**Finding the share of Os replaced by Co at which AlOs (CsCl type) reaches a set heat capacity at 300 K**

Target for AlOs (CsCl type): a heat capacity at 300 K of 22.89 J/(K·mol of atoms), within 0.01 J/(K·mol of atoms). I vary the share of Os replaced by Co and calculate each setting with PBEsol in VASP 6.6.1. My calculations are restricted to 0, 25, 50, 75 and 100 %, so the answer has to come from those runs.

The first setting I try is 0 %. Result: 22.91 J/(K·mol of atoms). With the first run at an end of the range and its value too high, only settings on one side remain. I tried 50 % and got 22.64 J/(K·mol of atoms). With the target between the values at 0 % and 50 %, I pick 25 % between them. It gives 22.85 J/(K·mol of atoms). I end the search without a match. 22.89 J/(K·mol of atoms) lies between the results for 0 % and 25 %, which are neighbours, yet both miss by more than the tolerance. 0 % comes nearest with 22.91 J/(K·mol of atoms). Interpolating linearly between them, I would expect 22.89 J/(K·mol of atoms) at about 8 %.